Crystals of four elements: locating a target effective electron mass

This entry seeks, among 13 crystals of four elements, one with an effective electron mass of 0.11 mₑ, within 0.01 mₑ. The effective electron mass is calculated for one candidate at a time with LDA in SIESTA. Relaxed structures served as input, obtained beforehand with HSE06. Earlier calculations give the minimum direct gap of each candidate, as listed below.

```
candidate    structure  minimum direct gap (eV)
AlHgNO            Pmma                    2.294
ZnAlNO          Pmc2_1                    2.539
MgAlNO          Pmc2_1                    3.315
Li2AlGaSe4         I-4                    2.485
AlGaCu2Se4         I-4                    0.595
RbGaSbH           P3m1                    0.537
Zn2Cd2SeS3         R3m                    1.100
AlGaAg2Se4         I-4                    0.744
MgSnAsP     I2_12_12_1                    0.824
KMg4As2P        P4/mmm                    1.473
AlCdAgTe3           Cm                    0.374
AlCdNO          Pmc2_1                    1.554
MgSnSbP     I2_12_12_1                    0.374
```

Earlier results for crystals of four elements show that those with a larger minimum direct gap mostly have a larger effective electron mass. This guides the choice among the candidates.

1. For AlCdAgTe3, the first candidate, the calculation gives 0.07 mₑ.
2. The value is below the target. A candidate with a larger minimum direct gap, AlGaCu2Se4 at 0.595 eV, gives 0.08 mₑ.
3. From a linear estimate the target lies near a minimum direct gap of 1.258 eV. Among the candidates left, Zn2Cd2SeS3 at 1.100 eV is closest. It returns 0.11 mₑ.

This crystal matches the target of 0.11 mₑ and is the one that was looked for. The search ends after three runs.